Choosing the thickness of a film with (001) faces for a set mean nearest-neighbour distance in NbWSi4 (I4_1/amd)

The question is which thickness of a film with (001) faces brings the mean nearest-neighbour distance of NbWSi4 (I4_1/amd) to 2.5335 Å within 0.0040 Å. It is answered by runs with PBEsol in VASP 6.6.1. The available settings are limited to 4, 8, 12 and 16 Å.

The search begins at 12 Å, which gives 2.5564 Å. This is above the target. To learn which way to go, a second run is made at 16 Å. It gives 2.5734 Å.

The step went the wrong way. Next is 8 Å, on the opposite side. It gives 2.5312 Å. This is within the tolerance of the target. The search ends with three runs in total.

The table lists each run described above, in order.

```
thickness (Å)  mean nearest-neighbour distance (Å)
12                                          2.5564
16                                          2.5734
8                                           2.5312
```